## Screening of crystals that contain carbon by volume per atom

Which of 8 crystals that contain carbon has a volume per atom of 16.74 Å³, within 0.40 Å³? The volume per atom is calculated with PW91 in VASP 6.6.1, one candidate at a time.

The candidates are listed with their known mean atomic masses:

<table>
<tr><th>candidate</th><th>mean atomic mass (u)</th></tr>
<tr><td>SiSn2C (P-4m2)</td><td>69</td></tr>
<tr><td>HfMoCN (P3m1)</td><td>75</td></tr>
<tr><td>GeSn4C3 (P-43m)</td><td>73</td></tr>
<tr><td>TiMoC2 (P3m1)</td><td>42</td></tr>
<tr><td>SiC (P3m1)</td><td>20</td></tr>
<tr><td>SnC (zinc blende)</td><td>65</td></tr>
<tr><td>Ti3Nb3Al2C4 (P-3m1)</td><td>44</td></tr>
<tr><td>SiC (P6_3mc)</td><td>20</td></tr>
</table>

Earlier results for crystals that contain carbon show that those with a higher mean atomic mass mostly have a larger volume per atom. This trend, which holds for crystals that contain carbon, was used to guide the choice. SiC (P6_3mc) is calculated first: 10.50 Å³. This is too low, so a crystal with a higher mean atomic mass is taken next: Ti3Nb3Al2C4, with 44 u. It gives 13.15 Å³. Too low. Next is SnC, whose mean atomic mass is higher (65 u). Result: 16.61 Å³. This crystal is the one sought, and the search ends here.